Among 11 crystals of space group P-43m that contain oxygen, the one with a band gap of 2.979 eV, within 0.100 eV, is sought. The band gap is calculated for one candidate at a time with HSE06@PBE in GPAW. Structural relaxation was carried out with PBEsol before the calculations reported here.

The candidates are listed below together with their mean atomic masses, which are known in advance.

```json
[
  {"candidate": "Na7LiO4", "mean atomic mass (u)": 19.3},
  {"candidate": "Na3Li5O4", "mean atomic mass (u)": 14.0},
  {"candidate": "Zn3CdO4", "mean atomic mass (u)": 46.6},
  {"candidate": "Zr3GeO8", "mean atomic mass (u)": 39.5},
  {"candidate": "Na5Li3O4", "mean atomic mass (u)": 16.6},
  {"candidate": "K4SnO4", "mean atomic mass (u)": 37.7},
  {"candidate": "Mg3ZnO4", "mean atomic mass (u)": 25.3},
  {"candidate": "MgZn3O4", "mean atomic mass (u)": 35.6},
  {"candidate": "CaZn3O4", "mean atomic mass (u)": 37.5},
  {"candidate": "Zn4Se3O", "mean atomic mass (u)": 64.3},
  {"candidate": "CsRb7O4", "mean atomic mass (u)": 66.3}
]
```

In earlier results for crystals of space group P-43m that contain oxygen, the mean atomic mass and the band gap mostly change in opposite directions. This relation, limited to crystals of space group P-43m that contain oxygen, served as a guide in the search. The search is started with CaZn3O4, which gives 3.177 eV. As the value exceeds the target, a candidate with a higher mean atomic mass is chosen, namely Zr3GeO8 (39.5 u), which yields 6.119 eV. The rule of thumb is not followed by Zr3GeO8, whose result moved away from the target. Factors other than the mean atomic mass therefore play a role, and the search is continued. With the result above the target, CsRb7O4 is selected next for its higher mean atomic mass of 66.3 u. This yields 2.942 eV. This crystal is thus the one sought, and no further candidates were calculated. In total, three runs were made.